The question was which of 11 crystals that contain lead would give a shear modulus of 69.1 GPa, with a tolerance of 3.0 GPa. Candidates were calculated one after the other with PBE in the unnamed plane-wave code. The mean nearest-neighbour distance of each candidate was already known from earlier calculations and is listed below.

```
candidate            mean nearest-neighbour distance (Å)
SnPb2Se3 (P-3m1)                                    3.07
SiPb3Se (P3m1)                                      2.88
Si4PbC5 (R3m)                                       1.91
GePbC2 (P3m1)                                       2.07
Sr2HfPbO6 (Fm-3m)                                   2.25
Pb4TeSeS2 (R3m)                                     3.07
ScPb2SbO6 (P4/mmm)                                  2.18
K2SiPbTe4 (C2/m)                                    3.04
Cs2Pb2IBr5 (I4/mmm)                                 3.27
NbRuPb2O6 (P4/mmm)                                  2.15
PbGeO3 (R32)                                        2.06
```

Previous results for crystals that contain lead pointed to a lower shear modulus in those with a larger mean nearest-neighbour distance, and this served as the guide for the search.

The calculation for the first candidate, Pb4TeSeS2, gave 27.1 GPa.

That was too low, so a crystal with a smaller mean nearest-neighbour distance came next: Sr2HfPbO6, whose mean nearest-neighbour distance was 2.25 Å. It gave 67.5 GPa.

With this result close enough to 69.1 GPa, the search among the crystals was complete.